### Tuning AlH3 (R-3c) to a target elastic constant C13 by way of the pressure

Target: an elastic constant C13 of 38.91 GPa for AlH3 (R-3c), within 0.90 GPa, to be reached by adjusting the pressure. Runs use LDA in VASP. The settings open to us are limited to 0, 1.5, 3, 4.5 and 6 GPa.

At 0 GPa the result is 21.87 GPa. Since the first run was at the end of the range and already came out too low, the search can move in one direction only. 3 GPa gives 30.73 GPa. The last two runs give a linear estimate of about 5.8 GPa. Nearest available: 6 GPa, with 39.14 GPa. Close enough to 38.91 GPa, and the search stops here.